# Tuning the lattice parameter a of YTaW4 (F-43m) by share of W replaced by Mo

The aim here is to find the share of W replaced by Mo at which the lattice parameter a of YTaW4 (F-43m) reaches 7.6245 Å, within 0.0030 Å. The calculations use MACE-MPA-0 in MACE 0.3.16. Only the settings 0, 25, 50, 75 and 100 % were available for the calculations.

The first run, at 75 %, gives 7.6108 Å. Since the value is too low and one run leaves the direction open, we add a run at 25 %, giving 7.6396 Å.

The straight line through the last two points meets the target at roughly 51 %. At 50 %, the closest available setting, the result is 7.6247 Å. The result at 50 %, 7.6247 Å, is close enough to 7.6245 Å, and the search ends after three runs.